Calculations with PET-OMat-S+D3(BJ) in UPET were run on one candidate at a time to find which of 9 films with (0001) faces had a surface energy of 1.110 J/m², within 0.090 J/m².

For each candidate, mean nearest-neighbour distance was available from earlier calculations and is shown here.

```
candidate    crystal structure    film  mean nearest-neighbour distance (Å)
Sc2O3(0001)              P-3m1  16.6 Å                                2.110
Rh2O3(0001)               R-3c   4.7 Å                                1.934
Al2O3(0001)               R-3c  13.0 Å                                1.819
Ge3N4(0001)             P6_3/m   6.2 Å                                1.792
Si3N4(0001)             P6_3/m   4.4 Å                                1.673
B6As(0001)                R-3m   7.9 Å                                1.745
LaCl3(0001)             P6_3/m   6.6 Å                                2.791
Gd2O3(0001)              P-3m1  11.7 Å                                2.315
Lu2O3(0001)              P-3m1  17.3 Å                                2.209
```

For films with (0001) faces, earlier results indicated that surface energy mostly fell as mean nearest-neighbour distance rose, with a larger mean nearest-neighbour distance giving a lower surface energy. Candidates were chosen accordingly. The first calculation, for Si3N4(0001), gave 3.186 J/m². Since the last result exceeded the target, Gd2O3(0001) was tried next, as its mean nearest-neighbour distance of 2.315 Å was larger. It gave 1.064 J/m². This crystal met the tolerance, and the search ended with it. In total, two runs were made.